# Determination of the pressure at which TiSiC2 (P3m1) attains a prescribed change in volume per atom

This problem asks for the pressure that brings the change in volume per atom of TiSiC2 (P3m1) to −2.911 %, within 0.200 %. Each run is a PET-MAD-S 1.6 calculation in UPET. A run may be performed at each of the settings 3, 6, 9 and 12 GPa, but at no other setting.

A first run is made at 3 GPa. It gives −1.560 %. The first run, at the extreme setting, gave a value that was too high, which leaves only one direction open. The run at 6 GPa comes next and yields −2.987 %.

This result is acceptable within the tolerance, which ends the search. Interpolated between the runs, the value −2.911 % itself lies at about 5.84 GPa.